At which strain along [100] under uniaxial stress does the mean nearest-neighbour distance of WSO (Cmmm) come to 2.111 Å, within 0.001 Å? This is determined by calculations with PBEsol in GPAW. Only -1, 0, +1 and +2 % are available as settings for the runs.

A first run at +1 % gives a value of 2.124 Å. The result so far is too high, and stretching a crystal usually moves its atoms apart. On that basis the search continues with -1 %, which returns 2.111 Å. That meets the target of 2.111 Å within the set tolerance, so no further runs are needed.